Finding the strain along [010] under uniaxial stress that gives Zr3HfO8 (C2/m) the wanted mean nearest-neighbour distance

The question is simple to state: what strain along [010] under uniaxial stress gives Zr3HfO8 (C2/m) a mean nearest-neighbour distance of 2.098 Å, to within 0.001 Å? Calculations with CHGNet 0.3.0 in the chgnet package provide the answer. For this question, I am limited to -4.5, -3, -1.5 and 0 %.

I begin at 0 %, which gives 2.110 Å.

My result is too high at this point. Since stretching a crystal usually moves its atoms apart, the next setting should be -3 %. It gives 2.098 Å. That is close enough to the target of 2.098 Å, and I stop after two runs.